The question is at which pressure the lattice parameter a of ZnS (R3m) reaches 3.641 Å, within 0.007 Å. It is answered by PBEsol calculations in VASP. The runs are restricted to 0, 3, 6 and 12 GPa.

The first run is made at 0 GPa, and 3.787 Å is obtained. Because pressure usually shortens the lattice parameters, a value that is too high indicates on which side the next setting should lie. The setting 3 GPa was taken and yielded 3.742 Å.

About 9.7 GPa is obtained as a linear estimate from the last two runs. 12 GPa is the nearest setting available, and 3.639 Å is found there. Since the tolerance is satisfied, the search stops at this point, after three runs.

All runs described above are listed in the table below, in the order in which they were carried out.

| pressure (GPa) | a (Å) |
|---|---|
| 0 | 3.787 |
| 3 | 3.742 |
| 12 | 3.639 |